# Finding the biaxial strain in the (0001) plane that gives Ni3TeO6 (R3) its wanted mean nearest-neighbour distance

This search asks at which biaxial strain in the (0001) plane Ni3TeO6 (R3) reaches a mean nearest-neighbour distance of 1.961 Å, within 0.001 Å. VASP with r2SCAN supplies the values. Only the settings -3, -2, -1 and 0 % are available for a run, and the search stays within them.

At 0 %, the first calculation yields 1.968 Å.

The current result is too high. Since stretching a crystal usually moves its atoms apart, the next run moves to -1 %, which gives 1.962 Å. This meets the target of 1.961 Å within the tolerance, after two runs in total.